In this example we search for a value of the share of Si replaced by Ge. At that value, the formation energy of Co2PdPtSi4 (Pm) should be -0.59 eV/atom, give or take 0.01 eV/atom. We use PBE in the unnamed plane-wave code for every run. Keep in mind that only a few settings are available. They are 0, 25, 50, 75 and 100 %.

At 100 %, the first calculation yields -0.35 eV/atom.

The first run sat at one end of the range of settings, and its result came out too high. That leaves settings on one side only. The next run, at 50 %, gives -0.45 eV/atom.

We moved in the right direction, but not far enough. The next run is further on, at 25 %. It gives -0.52 eV/atom.

The last two runs define a straight line. That line hits the target near 0 %. We run at 0 %, the nearest setting, and obtain -0.59 eV/atom.

We have hit the target within the tolerance. The search is over.